At which thickness of a film with (100) faces does the electron affinity of Mg3Zn2O5 (C2/m) reach 3.941 eV, to within 0.007 eV? Calculations with PBEsol in Quantum ESPRESSO are used to find out. Only the settings 4.3, 8.7, 13 and 17.3 Å are available for calculation.

A first calculation at 17.3 Å yields 3.912 eV.

With the first run already at an end of the range and its value too low, there was just one direction left to go. Moving that way to 13 Å gave 3.942 eV.

Since this is close enough to 3.941 eV, the search ends at this point.